Matching a wanted minimum direct gap for BiIO (single layer) by adjusting the biaxial strain in its plane

For BiIO (single layer), which biaxial strain in its plane brings the minimum direct gap to 2.040 eV, within 0.010 eV? Each trial is an r2SCAN calculation in VASP. The available settings are 0, +0.75, +1.5 and +2.25 %. There are no runs at any other setting.

At 0 %, the result is 2.295 eV. Too high at an extreme setting means the search can only move one way. The next run uses +0.75 % and returns 2.208 eV. A straight line through the last two runs reaches the target at about +2.20 %. The nearest available setting is +2.25 %, which gives 2.037 eV. This lies within the tolerance of the target, and the search is done.